A mean nearest-neighbour distance of 2.5006 Å, within 0.0200 Å, was sought among 9 crystals that contain tantalum by calculating one candidate at a time with PET-OMat-S in UPET 0.3.1. The following table gives the known mean atomic mass of every candidate.

| candidate | structure | mean atomic mass (u) |
|---|---|---|
| TaN | I4_1md | 97.48 |
| ZrHf2TaSi4 | Pmm2 | 92.69 |
| Ta5SiB2 | I4/mcm | 119.31 |
| TaNbVCN2 | Amm2 | 60.80 |
| TiTaMoC3 | P3m1 | 60.13 |
| Ta2OsW | Heusler | 183.99 |
| TaFe | CsCl type | 118.40 |
| Ta2W4CN5 | Cm | 98.28 |
| TaTeO | Pmn2_1 | 108.18 |

The selection was guided by earlier results for crystals that contain tantalum, in which a higher mean atomic mass is mostly accompanied by a larger mean nearest-neighbour distance.

For TaFe, the first candidate, the calculation gave 2.6526 Å.

A crystal with a lower mean atomic mass was needed after this high value, and TaN, at 97.48 u, was calculated, giving 2.2316 Å.

The two most recent results, joined by a straight line, point to a mean atomic mass of roughly 110.85 u. TaTeO, with 108.18 u, is the nearest remaining candidate, and its calculation gave 2.3091 Å.

The search for a crystal with a target of 2.5006 Å ended without success. It was inferred from the results and from the guiding rule that the mean atomic mass of such a crystal should lie between 108.18 u and 118.40 u. No untried candidate was available in this range, and the closest result recorded was TaFe's, at 2.6526 Å.